## A crystal with a wanted mean nearest-neighbour distance among crystals that contain nitrogen

The task is to find, among 12 crystals that contain nitrogen, a crystal whose mean nearest-neighbour distance is 2.21 Å within 0.02 Å. Each candidate is computed in turn with WC in SIESTA. Already available for each candidate is its mean atomic mass, as listed here.

| candidate | mean atomic mass (u) |
|---|---|
| WMoN2 (Pmc2_1) | 77.0 |
| LuN (rock salt) | 94.5 |
| TaMo7N8 (P3m1) | 60.3 |
| ScAl3N4 (P-43m) | 22.7 |
| Sc4AlGaIn2N8 (Cm) | 38.6 |
| ZrWSiN (R3m) | 79.3 |
| Ca2AuN (Cmcm) | 72.8 |
| ZrTiSi2N4O2 (P1) | 28.3 |
| Sc2AlInN4 (P3m1) | 36.0 |
| HfTiTaN3 (P3m1) | 74.9 |
| YInN2 (R3m) | 57.9 |
| LaYN2 (P-1) | 64.0 |

Among crystals that contain nitrogen, earlier results show that the mean nearest-neighbour distance is mostly larger where the mean atomic mass is higher. This rule guides the search.

To start, we take ZrTiSi2N4O2, which gives 1.72 Å. Too low, then. Next is ZrWSiN, whose mean atomic mass of 79.3 u is higher, and it yields 2.28 Å. From a linear estimate, the target corresponds to a mean atomic mass near 72.9 u. The closest remaining crystal is Ca2AuN, at 72.8 u, and its result is 2.50 Å. Against the rule of thumb, the result for Ca2AuN moved away from the target, so mean atomic mass is not all that counts. The search continues. To bring the value down, Sc4AlGaIn2N8 is calculated (mean atomic mass 38.6 u, lower): 2.18 Å. As the value falls short of the target, the next candidate should have a higher mean atomic mass. This is YInN2, at 57.9 u, which gives 2.20 Å. With this crystal the search ends after five runs.